## Finding the strain along [110] under uniaxial stress at which Rh (fcc) reaches a target Fermi velocity

Which strain along [110] under uniaxial stress gives Rh (fcc) a Fermi velocity of 6.24 ×10⁵ m/s, within 0.01 ×10⁵ m/s? Runs with r2SCAN in the unnamed plane-wave code are carried out until this is settled. Only the settings -1, 0, +1 and +2 % can be used in the calculations.

A first calculation is made at 0 %. The result is 6.31 ×10⁵ m/s.

The value is above the target, and one run alone does not indicate the direction of change. A second run at +1 % gives 6.25 ×10⁵ m/s. With this value the target of 6.24 ×10⁵ m/s is met within the tolerance, and the search is finished.